We search 11 crystals of space group P6_3/mmc for a band gap of 0.535 eV. The tolerance is 0.100 eV. Candidates are calculated one after the other with r2SCAN+D4 in the unnamed plane-wave code.

Earlier calculations give the volume per atom of each candidate:

| candidate | volume per atom (Å³) |
|---|---|
| AlInCd2O5 | 12.988 |
| InSe | 29.947 |
| InCuO2 | 13.557 |
| GaS | 21.627 |
| GaTe | 30.660 |
| InCuSe2 | 26.047 |
| AlN | 9.629 |
| CuInS2 | 22.486 |
| GaN | 11.072 |
| Zn2AlInO5 | 11.263 |
| Mg2AlInO5 | 11.238 |

For crystals of space group P6_3/mmc, volume per atom and band gap mostly move in opposite directions in earlier results. A larger volume per atom therefore suggests a smaller band gap. For InSe, the first candidate, the band gap is 0.882 eV. Since the value is too high, we try GaTe. Its volume per atom of 30.660 Å³ is larger. The result is 0.592 eV. The result is close enough to 0.535 eV, so this is the crystal looked for.